I searched for the pressure that gives Sc5Al3N8 (R-3m) a lattice parameter c of 59.5003 Å, accepting a deviation of 0.0500 Å. All runs used PET-MAD-S 1.6 with UPET 0.3.1. Runs are possible at 0, 4, 8 and 12 GPa and at no other settings.

At 0 GPa, the calculation gives 59.8479 Å. At this point the result is too high. It is known that pressure usually shortens the lattice parameters, so the search moves to 8 GPa. This gives 59.1810 Å.

Linearly, the target would be reached at about 4.2 GPa. The nearest setting available is 4 GPa, and it yields 59.5005 Å. With the result inside the tolerance, the search stops at this point.